### Screening crystals that contain zirconium for a target density of states near the Fermi level

Which of 13 crystals that contain zirconium reaches a density of states near the Fermi level of 0.442 states/eV per atom, within 0.030 states/eV per atom? Candidates are calculated one after another with r2SCAN in the unnamed plane-wave code. Earlier calculations provide the following volumes per atom for the candidates.

| candidate | structure | volume per atom (Å³) |
|---|---|---|
| ZrHfTi2N4 | C2/m | 10.7 |
| Zr2HfNbN4 | I-4m2 | 11.6 |
| Zr3Sn | Pm-3n | 22.4 |
| LiZrNbAu | Pmm2 | 17.8 |
| ZrCoGe2 | P4/nmm | 16.0 |
| ZrHfTiN3 | I4mm | 11.2 |
| Zr2Ga | I4/mcm | 20.3 |
| ZrAgS2 | R3m | 19.5 |
| Zr3NbC4 | Cmmm | 12.6 |
| Zr2AlC | P6_3/mmc | 17.4 |
| Zr2RuB | P6_3/mmc | 16.5 |
| Ba2ZrRuO6 | P4/mmm | 13.9 |
| ZrTi3N4 | Pmmm | 10.2 |

For crystals that contain zirconium, earlier results link a larger volume per atom to a higher density of states near the Fermi level in most cases. This trend guides which candidate comes next.

1. The search starts with Zr2Ga: density of states near the Fermi level is 0.889 states/eV per atom.
2. The value is too high. Ba2ZrRuO6, whose volume per atom is smaller at 13.9 Å³, gives 0.203 states/eV per atom.
3. From a straight line through the last two points, the target lies at a volume per atom of roughly 16.1 Å³. ZrCoGe2, with 16.0 Å³, comes closest and gives 0.444 states/eV per atom.

This is close enough to 0.442 states/eV per atom. The crystal sought has been found after three runs.